The study seeks the biaxial strain in the (100) plane at which Ba4ZrTiSn2O12 (I4/mmm) has a band gap of 2.35 eV, within 0.03 eV. We run PBEsol in Quantum ESPRESSO to find it. Runs are available at -1, 0, +1 and +2 % and at no other setting.

The search begins at 0 %, which gives 2.15 eV. This is too low, and one run does not show which way to go, so we try +2 % next. It gives 1.77 eV. A straight line through the last two runs reaches the target at about −1.1 %. The nearest available setting, −1 %, gives 2.33 eV. The value is close enough to the target, so the search concludes after three runs.